This search looks for the biaxial strain in the (001) plane that gives ZnF2 (rutile) a maximum zone-centre phonon frequency without LO shift of 461.2 cm⁻¹ ± 1.0 cm⁻¹. The runs are made with PBE in VASP 6.6.1. Runs are possible only at 0, +0.8, +1.6 and +2.4 %.

The search begins at +1.6 %, which gives 466.7 cm⁻¹. The result is too high, and one run cannot show the direction. So the next run is at 0 %, which gives 482.6 cm⁻¹. A straight line through the last two runs reaches the target near +2.15 %. The nearest available setting is +2.4 %, which gives 460.5 cm⁻¹. This is within the tolerance of the target. The search ends with three runs in total.